This search looks for the strain along [001] under uniaxial stress that gives Si8GeC7 (Pm) a density of 3.54 g/cm³, allowing 0.01 g/cm³. All runs are done in VASP with r2SCAN. The settings at which a run can be performed are -2.4, -1.2, 0, +1.2 and +2.4 %, and no intermediate values are available.

A first calculation at 0 % gives 3.48 g/cm³. −2.4 % is chosen next because the value so far is too low and stretching a crystal usually lowers its density. It gives 3.54 g/cm³. This meets the target of 3.54 g/cm³ within the tolerance, and the search is complete after two runs.